## Finding the biaxial strain in the (0001) plane that gives Cd2TeSe (R3m) the wanted density

So, for Cd2TeSe (R3m), we're looking for the biaxial strain in the (0001) plane where the density comes out at 5.52 g/cm³, within 0.01 g/cm³. Each run is a PBE+D3(BJ) calculation in CP2K. The runs available to us cover -2, -1, 0, +1 and +2 %, and nothing in between.

We start at −2 % and get 5.73 g/cm³.

So far the result is too high. We know that stretching a crystal usually lowers its density. That points us to 0 %, which comes out at 5.60 g/cm³.

From a linear estimate based on the last two runs, the target should be near +1.2 %, so the next run is at +1 %, the nearest available, giving 5.54 g/cm³.

Still short of the target after that step, so the next run goes further, to +2 %. It gives 5.48 g/cm³.

So the search ends without a hit. +1 % and +2 % are neighbours, and 5.52 g/cm³ falls between their results, but neither is within the tolerance. The closer one is +1 %, at 5.54 g/cm³. A straight line between the two reaches 5.52 g/cm³ at about +1.3 %.